Looking for the biaxial strain in the (010) plane that gives In4AsP3 (Cm) the wanted minimum direct gap

We want the minimum direct gap of In4AsP3 (Cm) at 0.32 eV, within 0.01 eV, and need the biaxial strain in the (010) plane that gets us there. Method: PBEsol, program: ABINIT 10.8.3. The available settings are limited to -1, -0.5, 0 and +0.5 %, and the answer must be sought among these.

First run at 0 %: 0.27 eV. Below target. A second run at −1 % should show the direction. It gives 0.32 eV. This falls within the tolerance of the target, and the search ends after two runs.